### Screening crystals that contain manganese for a target mean nearest-neighbour distance

We are given 10 crystals that contain manganese and need one with a mean nearest-neighbour distance of 2.557 Å, to within 0.030 Å. Candidates are calculated one by one using PBEsol in VASP 6.6.1.

For every candidate, the mean atomic mass is known in advance:

```
candidate     structure  mean atomic mass (u)
MnGa4FeO8         F-43m                 36.98
Mg2TiMnPt2O8       C2/m                 47.83
MnCoB              Pnma                 41.56
MnSb4              C2/m                108.40
LiMnSnO4         Pmc2_1                 34.94
MnPtSb         P4_2/mmc                123.93
Mn2AlCu            Pmmm                 50.10
MnAgPtPb          P-43m                141.27
Sr2ZrMnO6        P4/mmm                 41.74
KMnSe2             C2/c                 62.99
```

Since earlier results for crystals that contain manganese show that a higher mean atomic mass mostly comes with a larger mean nearest-neighbour distance, the mean atomic mass serves as a guide.

Starting with Mg2TiMnPt2O8, the calculation gives a mean nearest-neighbour distance of 1.945 Å.

To bring the value up, the next candidate has a higher mean atomic mass: MnPtSb (123.93 u). It returns 2.687 Å.

Next, a linear estimate gives a mean atomic mass of about 110.60 u, and MnSb4, with 108.40 u, is the closest candidate left. It gives 2.574 Å.

This is the crystal we were looking for, so the search ends.